Out of 13 crystals that contain selenium, the search looks for one with a minimum direct gap of 1.140 eV ± 0.050 eV. Each candidate is calculated in turn with PBE+D3 in SIESTA 5.4.2. The geometries used here were obtained from an earlier relaxation with PBE+D3(BJ).

The mean atomic mass, known for all candidates, is given in the table below.

| candidate | structure | mean atomic mass (u) |
|---|---|---|
| BiSbSe2I2 | Pmn2_1 | 123.75 |
| Bi2Sb2Te3Se3 | R3m | 128.12 |
| Bi2SeO5 | Aem2 | 72.12 |
| GaIn5Se6 | Cm | 93.14 |
| Ga3In3Se4S2 | Cm | 77.80 |
| InSe | P6_3/mmc | 96.90 |
| Ga3InSe4 | Cm | 79.98 |
| Al8Se5S3 | Pm | 44.18 |
| BiSb3Te3Se3 | Pm | 119.40 |
| K4PbSeC | R3m | 64.94 |
| Ga6In2Se5S3 | P3m1 | 71.19 |
| MgSbSe3 | R-3 | 76.60 |
| GaSe | P6_3/mmc | 74.35 |

The choice of candidate is guided by earlier results for crystals that contain selenium: where the mean atomic mass is higher, the minimum direct gap is mostly smaller.

1. The search starts with GaSe, which gives 0.919 eV.
2. Too low, so the search moves to a lower mean atomic mass. K4PbSeC, with 64.94 u, gives 0.993 eV.
3. A linear estimate from the last two results places the target near a mean atomic mass of 46.25 u. The closest remaining candidate is Al8Se5S3, at 44.18 u, which yields 1.185 eV.

As the result falls within the tolerance, this crystal is the one the search was for.